### A target bulk modulus among crystals that contain selenium

Which of 10 crystals that contain selenium has a bulk modulus of 39.1 GPa, within 1.0 GPa? We calculated the bulk modulus for one candidate at a time with PET-OMat-S in UPET.

From earlier calculations, the candidates have the following mean nearest-neighbour distances:

```
candidate   structure  mean nearest-neighbour distance (Å)
YTlSe2           R-3m                                 3.00
GaCuHg2Se4        I-4                                 2.51
KCrSeS            R3m                                 2.66
AlMo4Se8        F-43m                                 2.45
Sn4Te3Se       P4/mmm                                 3.11
K3BaSe2I       P4/mmm                                 3.38
Mg3Zn3Se5S         Cm                                 2.48
Zn6Se5S          P31m                                 2.43
V2SeS           P-6m2                                 2.42
Hg3SeS2          P3m1                                 2.61
```

Among earlier results for crystals that contain selenium, those with a larger mean nearest-neighbour distance mostly have a lower bulk modulus, which guides the choice here.

1. Starting with Hg3SeS2, we obtain 45.7 GPa.
2. The result is above the target, so we moved to KCrSeS, whose mean nearest-neighbour distance is larger at 2.66 Å. It gives 48.6 GPa.
3. KCrSeS does not follow the rule of thumb: its result lies further from the target, so the mean nearest-neighbour distance alone is not enough. We continued. Since the value exceeds the target, we turn to a crystal with a larger mean nearest-neighbour distance, YTlSe2 (3.00 Å). Its result is 39.6 GPa.

YTlSe2 gives 39.6 GPa, close enough to 39.1 GPa.